### LaTiAlPbO6 (P4_2/mmc): finding the biaxial strain in the (001) plane that gives the wanted mean nearest-neighbour distance

At what biaxial strain in the (001) plane does LaTiAlPbO6 (P4_2/mmc) get a mean nearest-neighbour distance of 2.0519 Å, within 0.0020 Å? Calculations with r2SCAN in VASP 6.6.1 answer that. Keep in mind that calculations could only be done for -3, -2, -1 and 0 %.

First try: -1 %, which gives 2.0663 Å. Here the physics helps: stretching a crystal usually moves its atoms apart. With the current value too high, the search moves to -2 %, giving 2.0516 Å. That is within tolerance of the target, so the search stops here. By interpolation between the runs, the setting for exactly 2.0519 Å is near -1.98 %.